Calculations in VASP 6.6.1 with LDA give the formation energy of one candidate at a time. The search covers 9 crystals that contain aluminium. The target is -0.484 eV/atom, within 0.100 eV/atom.

Earlier calculations give the volume per atom of each candidate. The table lists them.

```
candidate    structure  volume per atom (Å³)
Al6CuRuMo         I4mm                 16.47
AlAgPbAs2         Pmmm                 26.07
Sc2AlGaO6           R3                 10.06
YScAl2O6         I-42m                  9.41
AlIn3P4             Cm                 23.53
AlInCo4          P-6m2                 11.96
AlCuPt2         P4/mmm                 13.38
AlP          NiAs type                 15.67
Y3AlGaIn3N8         Cm                 12.06
```

The choice is guided by earlier results. In crystals that contain aluminium, a larger volume per atom mostly comes with a higher formation energy.

The search begins with AlCuPt2. It gives -0.728 eV/atom. The value is below the target. Next is AlP, with a larger volume per atom of 15.67 Å³. It gives -0.427 eV/atom. It meets the tolerance. This crystal is the answer, found after two runs.